# Biaxial strain in the (111) plane required for a given volume per atom in RbSnBr3 (cubic perovskite)

Calculations with PBE in VASP 6.6.1 locate the biaxial strain in the (111) plane that brings the volume per atom of RbSnBr3 (cubic perovskite) to 40.60 Å³, within 0.03 Å³. Values exist only at -1, -0.5, 0, +0.5 and +1 %, with no intermediate settings.

Run one, at +1 %, gives 41.00 Å³.
The value so far is too high. Since stretching a crystal usually gives it more volume, the next run uses +0.5 %, which gives 40.87 Å³.
By a straight line through the two latest runs, the target lies at about -0.54 %, so -0.5 % is next, giving 40.60 Å³.
The target of 40.60 Å³ is thus met within the tolerance.